The aim was to identify which of 11 crystals of space group C2/m had a density of 15.11 g/cm³ within 0.40 g/cm³. Candidates were calculated one after the other with PET-OMat-S in UPET.

Each candidate is listed below together with its known mean atomic mass.

\begin{tabular}{lr}
\hline
candidate & mean atomic mass (u) \\
\hline
CrNiB8 & 19.72 \\
MgMnS2 & 35.84 \\
ZnNiPt2 & 128.56 \\
Ge5Pb & 95.06 \\
ScAl3Ga2N6 & 29.12 \\
Fe3Ni2 & 56.98 \\
TiNbSi4 & 42.19 \\
TaW7 & 183.48 \\
Ta4Co7Ni & 99.59 \\
Y2AlSi2Sn & 63.28 \\
LiCo3O6 & 27.97 \\
\hline
\end{tabular}

Candidates were chosen according to earlier findings for crystals of space group C2/m, in which a higher mean atomic mass mostly accompanied a higher density.

First, 5.14 g/cm³ was obtained for ScAl3Ga2N6. As the result was too low, ZnNiPt2 followed, with a higher mean atomic mass of 128.56 u. It gave 15.17 g/cm³. The search among crystals ended here, as this candidate matched the target within the tolerance.